Finding a crystal with a chosen degree of spin polarisation near the Fermi level among crystals that contain niobium

Which of 12 crystals that contain niobium has a degree of spin polarisation near the Fermi level of 81 %, within 3 %? To answer this, candidates are calculated one after another with WC in FLEUR. Before these calculations, the structures were relaxed with a different method, PBEsol. Each candidate's mean atomic mass is known in advance and is given in the following table.

| candidate | structure | mean atomic mass (u) |
|---|---|---|
| NbVO4 | P-4m2 | 34.64 |
| TiNbCrN3 | P3m1 | 39.13 |
| NbCo3Cu3Os | P-4m2 | 81.32 |
| NbFeCo3Cu3 | P-4m2 | 64.52 |
| NbZn2Fe | P4/mmm | 69.88 |
| NbVO4 | Cmmm | 34.64 |
| Nb2VN3 | Immm | 46.46 |
| TiNbO4 | P4/mmm | 34.13 |
| TaNbCrN3 | P3m1 | 61.31 |
| NbMnSi | P-62m | 58.64 |
| Sr2NbRuO6 | C2/m | 46.52 |
| HfNbCrN3 | P3m1 | 60.90 |

For crystals that contain niobium, earlier results show that a higher mean atomic mass mostly goes with a lower degree of spin polarisation near the Fermi level, and the choice of candidates followed this trend.

1. HfNbCrN3 is calculated first, with a result of 9 %.
2. Too low, so a crystal with a lower mean atomic mass is tried: TiNbO4, at 34.13 u, which gives 91 %.
3. A straight line through the last two results suggests a mean atomic mass near 37.39 u. Of those remaining, TiNbCrN3 (39.13 u) is closest, and it gives 8 %.
4. This is too low, so a crystal with a lower mean atomic mass is next: NbVO4 (P-4m2), whose mean atomic mass is 34.64 u. It gives 82 %.

The result matches the target of 81 % within the tolerance, so this crystal is the one sought.